### Tuning the density of PbSe (rock salt) by biaxial strain in the (110) plane

This study addressed the biaxial strain in the (110) plane required for a density of 8.74 g/cm³ in PbSe (rock salt), within 0.03 g/cm³. The density was calculated with LDA using the unnamed plane-wave code. Only the settings -2.4, -1.2, 0, +1.2 and +2.4 % were available for the calculations.

At 0 %, the initial run resulted in 8.63 g/cm³. The value obtained so far was too low. Since stretching a crystal usually lowers its density, the search moved to −2.4 %, which gave 8.89 g/cm³. A linear estimate based on the last two runs gave about −1.0 %, and the next calculation was made at the nearest setting, −1.2 %. It gave 8.76 g/cm³. The result was accordingly accepted as matching the target of 8.74 g/cm³, and the search was stopped.